### How the biaxial strain in the (001) plane controls the density of NiSi (Pmmn)

The question here is at which biaxial strain in the (001) plane the density of NiSi (Pmmn) reaches 6.06 g/cm³, within 0.02 g/cm³, and we answer it with PW91 calculations in SIESTA. What we have to work with is a fixed set of settings, namely 0, +1.2, +2.4 and +3.6 %.

We start at 0 %, which gives 6.15 g/cm³. The value so far is too high, and since stretching a crystal usually lowers its density, the next setting to try is +1.2 %, which gives 6.05 g/cm³. So we have hit the target of 6.06 g/cm³ within the tolerance, and it took two runs in total. For exactly 6.06 g/cm³, interpolation between the runs gives about +1.08 %.